The task is to find the share of Se replaced by Te at which ZnIn2Se4 (I-42m) has a mean nearest-neighbour distance of 2.5784 Å, allowing a deviation of 0.0100 Å. To do so, we perform calculations with PET-OMat-S in UPET 0.3.1. It should be kept in mind that runs are possible at 0, 25, 50, 75 and 100 % and at no other settings.

A first calculation is made at 0 %. The result is 2.5406 Å.

With the first run at an end of the range and its result too low, the remaining candidates lie on one side. 50 % is run next and gives 2.6044 Å.

If we draw a straight line through the last two runs, it meets the target at roughly 30 %. We therefore take the nearest available setting, 25 %, and obtain 2.5721 Å.

Since this value is close enough to the target of 2.5784 Å, the search is complete. It took three runs.